### The volume per atom of NaYF4 (R-3m) as a function of the pressure

Which pressure brings the volume per atom of NaYF4 (R-3m) to 12.00 Å³, within 0.06 Å³, was established by successive LDA calculations with VASP 6.6.1. Calculations are available only at 0, 2.5, 5 and 7.5 GPa, so the search is confined to these settings.

The value obtained at 0 GPa, the starting point, is 12.88 Å³. It is known that pressure lowers the volume per atom. As the result so far was too high, the search continued with 2.5 GPa, yielding 12.41 Å³. A linear estimate based on the two most recent runs places the target near 4.7 GPa, so the next calculation is made at 5 GPa, the closest available setting. It yields 12.03 Å³. This is close enough to the target of 12.00 Å³, and the search ended after three runs.

All runs mentioned in the preceding account are summarized below in their original order.

| pressure (GPa) | volume per atom (Å³) |
|---|---|
| 0 | 12.88 |
| 2.5 | 12.41 |
| 5 | 12.03 |